**Finding the strain along [010] under uniaxial stress at which La3Al2Ga2Cl (Cm) has the desired mean nearest-neighbour distance**

This search concerns La3Al2Ga2Cl (Cm): which strain along [010] under uniaxial stress brings its mean nearest-neighbour distance to 2.7763 Å, within 0.0005 Å? Each run is a calculation with PBEsol in VASP. Runs may be made at -0.8, 0, +0.8 and +1.6 %. No other settings are possible.

At 0 %, the first calculation yields 2.7731 Å.

It is known that stretching a crystal usually moves its atoms apart. With the current value too low, this points to +1.6 % as the next setting, which gives 2.7803 Å.

A straight line through the last two runs reaches the target at about +0.71 %. The nearest setting available is +0.8 %, which gives 2.7766 Å.

This is within the tolerance, and the search ends here.